This entry determines the biaxial strain in the (0001) plane at which the Fermi velocity of Cu (hcp) reaches 10.215 ×10⁵ m/s, within 0.010 ×10⁵ m/s, using PBEsol calculations in VASP. Of all possible settings, only -2, -1, 0, +1 and +2 % are covered by calculations.

The search begins at 0 %, with a result of 10.044 ×10⁵ m/s.
This is too low. A single run does not show which way to go, so a second run is made at +2 %. It gives 9.921 ×10⁵ m/s.
Drawing a straight line through the two latest results puts the target near -2.8 %. At -2 %, the nearest setting, the result is 10.208 ×10⁵ m/s.
That result meets the target of 10.215 ×10⁵ m/s within the tolerance, so no further runs are needed.